We search for the share of Cl replaced by Br that brings the refractive index of AcClO (P4/nmm) to 2.137, with a tolerance of 0.005. Each run uses PBEsol in the unnamed code. The choice of settings is limited to 0, 25, 50, 75 and 100 %.

Starting at 25 % gives 2.065. This is too low, and one run does not show which way to go. A second run at 75 % gives 2.111. The direction was right, the step too short. Going further to 100 % gives 2.136. This falls within the tolerance. The search is complete after three runs.